Dependence of the volume per atom of ZrHfTi2O8 (Cm) on strain along [010] under uniaxial stress

Calculations with PBEsol in GPAW 26.7.0 are used to find the strain along [010] under uniaxial stress at which ZrHfTi2O8 (Cm) has a volume per atom of 13.144 Å³, within 0.010 Å³. Calculations can be carried out at -3, -2, -1 and 0 % and at no other settings.

At 0 %, a value of 13.205 Å³ is obtained in the first run. The value obtained so far is too high. Since stretching a crystal usually gives it more volume, -1 % was run next, and 13.140 Å³ was obtained. At -1 %, the value of 13.140 Å³ lies within the tolerance of the target, and the search is ended after two runs. Interpolated between the calculated points, the setting for exactly 13.144 Å³ is about -0.94 %.